**In8As7P (I-42m): the biaxial strain in the (110) plane required for a given mean nearest-neighbour distance**

The biaxial strain in the (110) plane at which the mean nearest-neighbour distance of In8As7P (I-42m) reaches 2.6257 Å, within 0.0008 Å, was determined by calculations with GFN1-xTB in tblite. Calculations are restricted to the settings -0.75, 0, +0.75 and +1.5 %, and no others can be run.

The first run, at 0 %, gave 2.6168 Å.

Because the result so far was too low and stretching a crystal usually moves its atoms apart, +0.75 % was chosen next. It gave 2.6209 Å.

A straight line through the last two runs reaches the target at about +1.63 %. The nearest available setting, +1.5 %, was run next and gave 2.6252 Å.

The tolerance is met by this value, so the search was concluded.

All runs described above are listed below in the order in which they were made.

```
strain (%)  mean nearest-neighbour distance (Å)
0                                        2.6168
0.75                                     2.6209
1.5                                      2.6252
```